### Finding the pressure that gives Ga3Co2Ir (P4/mmm) a set lattice parameter a

UPET calculations with PET-OMat-S guide the search. The target is a lattice parameter a of 2.9225 Å for Ga3Co2Ir (P4/mmm), within 0.0020 Å. We vary the pressure. Our data set gives results at 0, 3, 6 and 9 GPa only.

At 0 GPa the calculation gives 2.9654 Å. Physics points the way here: pressure usually shortens the lattice parameters. With the value too high, we pick 3 GPa. The result is 2.9497 Å. The last two runs give a linear estimate of about 8.2 GPa. We choose 9 GPa, the closest setting, and find 2.9216 Å. This meets the target of 2.9225 Å. The search ends.